**Screening crystals that contain lithium for a given elastic constant C44**

We search 9 crystals that contain lithium for an elastic constant C44 of 15.66 GPa, within 2.00 GPa. Each candidate is calculated in turn with MACE-MPA-0 in MACE 0.3.16. The following table lists the mean nearest-neighbour distance of the candidates. All values come from earlier calculations.

| candidate | structure | mean nearest-neighbour distance (Å) |
|---|---|---|
| LiIn | CsCl type | 2.939 |
| LiFe6SiGe3 | R3m | 2.435 |
| Li6NCl3 | P-3m1 | 2.271 |
| LiGa3 | Cu3Au type | 2.885 |
| LiAuIr2O6 | R3 | 2.009 |
| LiCuO2 | R-3m | 2.049 |
| Li2ReMoO6 | R-3 | 1.944 |
| Li2ZrMoO6 | R3 | 1.969 |
| LiInS2 | P3m1 | 2.433 |

Among crystals that contain lithium, earlier results link a larger mean nearest-neighbour distance to a lower elastic constant C44 in most cases. This guides the search.

LiFe6SiGe3 is calculated first. It gives 39.42 GPa.

Too high. The next candidate should have a larger mean nearest-neighbour distance. LiGa3, at 2.885 Å, gives 14.43 GPa.

This meets the target of 15.66 GPa, so the search ends here.